# Selecting from crystals of space group R3m by mean nearest-neighbour distance

We searched 10 crystals of space group R3m for a mean nearest-neighbour distance of 2.7429 Å within 0.0300 Å, calculating one candidate at a time with PBEsol in the unnamed code.

Each candidate with its known mean atomic mass:

```json
[
  {"candidate": "ZrNbCN", "mean atomic mass (u)": 52.5},
  {"candidate": "Al5AsP3N", "mean atomic mass (u)": 31.7},
  {"candidate": "YSc2In2N5", "mean atomic mass (u)": 47.8},
  {"candidate": "Li4MgHg2Ge", "mean atomic mass (u)": 65.7},
  {"candidate": "CrAgS2", "mean atomic mass (u)": 56.0},
  {"candidate": "GeC", "mean atomic mass (u)": 42.3},
  {"candidate": "Mn3Cd2Te5", "mean atomic mass (u)": 102.8},
  {"candidate": "MgCd4Te3Se2", "mean atomic mass (u)": 101.5},
  {"candidate": "Ca2BrF3", "mean atomic mass (u)": 36.2},
  {"candidate": "AlGa4N5", "mean atomic mass (u)": 37.6}
]
```

Earlier results for crystals of space group R3m show that those with a higher mean atomic mass mostly have a larger mean nearest-neighbour distance, which guides the choice.

Starting with ZrNbCN, the mean nearest-neighbour distance comes out as 2.2335 Å.

Below the target, hence MgCd4Te3Se2 next, whose mean atomic mass of 101.5 u is higher. Result: 2.6869 Å.

Since the value is too low, we pick Mn3Cd2Te5 with its higher mean atomic mass (102.8 u) and obtain 2.7192 Å.

That matches 2.7429 Å within tolerance, and this crystal is the one looked for, found after three runs.